I search 12 crystals that contain hafnium for a volume per atom of 18.85 Å³, allowing 0.60 Å³. One candidate at a time, I compute the volume per atom with PET-OMAD-S in UPET.

Below is the mean atomic mass of every candidate, known before the search.

| candidate | structure | mean atomic mass (u) |
|---|---|---|
| Zr2HfTaSi4 | Pmmm | 81.78 |
| Hf3SnO8 | Pmmm | 65.18 |
| HfTiWC | P-6m2 | 105.55 |
| Cs2HfI6 | Fm-3m | 133.97 |
| Hf4ZnAl4Ga2Ag | P-1 | 94.55 |
| Hf3Ga2Cu4 | P-62m | 103.23 |
| ZrHfPb4 | P-1 | 183.09 |
| ScHfSi | P6_3/mmc | 83.84 |
| ZrHf3Ti2N6 | Pm | 67.21 |
| HfNb | CsCl type | 135.70 |
| HfSnN2 | Ima2 | 81.30 |
| HfTi3O8 | C222 | 37.51 |

Among crystals that contain hafnium, a higher mean atomic mass has mostly gone with a larger volume per atom in earlier results, and this guides my choice.

For ZrHf3Ti2N6, my first candidate, I obtain 10.79 Å³.

Too low. I move to a higher mean atomic mass and choose HfTiWC (105.55 u), which gives 14.66 Å³.

A straight line through the last two results puts the target at a mean atomic mass of about 147.06 u. Of the crystals left, HfNb comes nearest (135.70 u), and it gives 19.21 Å³.

The result is within the tolerance, so this is the crystal I wanted.